The lattice parameter b of HgZnTe2 (Cm) is to be brought to 13.92 Å, within 0.02 Å, by choice of the share of Zn replaced by Cd. Runs at several settings are calculated with r2SCAN in VASP. No settings other than 0, 33.3, 66.7 and 100 % are accessible for the runs.

The search is started at 0 %, where 13.42 Å results.

Too low a value was returned by the first run, made at an extreme setting. This left settings on a single side, of which 66.7 % was taken next. It gave 13.74 Å.

The direction was right, but the step was too short. A run further on, at 100 %, gives 13.91 Å.

The result lies close enough to the target, and no further runs are needed. In total, three runs were made.